## Selecting one of the crystals of space group P4/mmm by its longitudinal speed of sound

Among 8 crystals of space group P4/mmm, we seek one whose longitudinal speed of sound is 4.053 km/s, to within 0.070 km/s. Each candidate is calculated in turn with GAM, using VASP.

We have at our disposal the mean atomic mass of each candidate, listed in the table below.

| candidate | mean atomic mass (u) |
|---|---|
| VIr | 121.6 |
| NbAl3Ni2 | 48.5 |
| CrIr | 122.1 |
| SrCa2SbN | 60.7 |
| SrCa2AsN | 51.3 |
| TaAl3Ni2 | 63.2 |
| NiPt2Sn | 141.9 |
| HfIr | 185.4 |

Earlier results for crystals of space group P4/mmm show that those with a higher mean atomic mass mostly have a lower longitudinal speed of sound. This guides the choice of the next candidate.

We begin with VIr, for which the calculation gives 5.531 km/s.

Since the value is too high, the next candidate should have a higher mean atomic mass. We choose HfIr (185.4 u), which gives 4.097 km/s.

The result matches the target of 4.053 km/s within the tolerance, so this is the crystal we were looking for.